### A survey of films with (11-20) faces for a target surface energy

Which of 14 films with (11-20) faces attains a surface energy of 0.5 J/m², within a tolerance of 0.1 J/m²? Candidates are calculated in turn, at the PBE level in GPAW 26.7.0. For each candidate the mean nearest-neighbour distance has been computed before, and the results are set out here.

```json
[
  {"candidate": "Nb2C(11-20)", "crystal structure": "CdI2 type", "film": "6.3 Å", "mean nearest-neighbour distance (Å)": 2.109},
  {"candidate": "TiS(11-20)", "crystal structure": "WC type", "film": "4.9 Å", "mean nearest-neighbour distance (Å)": 2.439},
  {"candidate": "Al2AsP(11-20)", "crystal structure": "P3m1", "film": "6.0 Å", "mean nearest-neighbour distance (Å)": 2.378},
  {"candidate": "TaSiC2(11-20)", "crystal structure": "R3m", "film": "8.0 Å", "mean nearest-neighbour distance (Å)": 1.915},
  {"candidate": "CoNiSi4(11-20)", "crystal structure": "R-3m", "film": "3.8 Å", "mean nearest-neighbour distance (Å)": 2.304},
  {"candidate": "BaSrF4(11-20)", "crystal structure": "R-3m", "film": "6.5 Å", "mean nearest-neighbour distance (Å)": 2.517},
  {"candidate": "CdHgTeSe(11-20)", "crystal structure": "R3m", "film": "9.1 Å", "mean nearest-neighbour distance (Å)": 2.694},
  {"candidate": "ZrNbSiB(11-20)", "crystal structure": "R3m", "film": "3.4 Å", "mean nearest-neighbour distance (Å)": 2.245},
  {"candidate": "LiInTe2(11-20)", "crystal structure": "P3m1", "film": "4.6 Å", "mean nearest-neighbour distance (Å)": 2.706},
  {"candidate": "NaGeN(11-20)", "crystal structure": "P6_3mc", "film": "7.8 Å", "mean nearest-neighbour distance (Å)": 2.086},
  {"candidate": "Ba2SO(11-20)", "crystal structure": "P3m1", "film": "6.9 Å", "mean nearest-neighbour distance (Å)": 2.605},
  {"candidate": "Al2BAs3(11-20)", "crystal structure": "P3m1", "film": "5.8 Å", "mean nearest-neighbour distance (Å)": 2.226},
  {"candidate": "InCuSeS(11-20)", "crystal structure": "R3m", "film": "6.0 Å", "mean nearest-neighbour distance (Å)": 2.365},
  {"candidate": "CoNiSi2As2(11-20)", "crystal structure": "R3m", "film": "4.1 Å", "mean nearest-neighbour distance (Å)": 2.273}
]
```

In earlier results for films with (11-20) faces, the mean nearest-neighbour distances and surface energies have mostly moved in opposite directions, a larger mean nearest-neighbour distance usually meaning a lower surface energy. The selection follows this pattern.

For CoNiSi4(11-20), the first crystal calculated, the surface energy is 1.4 J/m². As the result exceeds the target, the next candidate should have a larger mean nearest-neighbour distance. BaSrF4(11-20), with 2.517 Å, yields 0.5 J/m². This crystal therefore meets the requirement, and the search is complete.